Tuning the minimum direct gap of Mg2ZnCdSeS3 (Cm) by biaxial strain in the (001) plane

The biaxial strain in the (001) plane that brings the minimum direct gap of Mg2ZnCdSeS3 (Cm) to 2.54 eV ± 0.01 eV is sought, using r2SCAN in VASP 6.6.1. Calculations can be set up at -2.4, -1.2, 0, +1.2 and +2.4 % and at no other settings.

At +2.4 %, the result is 2.46 eV. The opening run at the end of the available range fell short of the target. With one side excluded, +1.2 % is tried next. It gives 2.54 eV. The result lies within the tolerance, and no further runs are needed.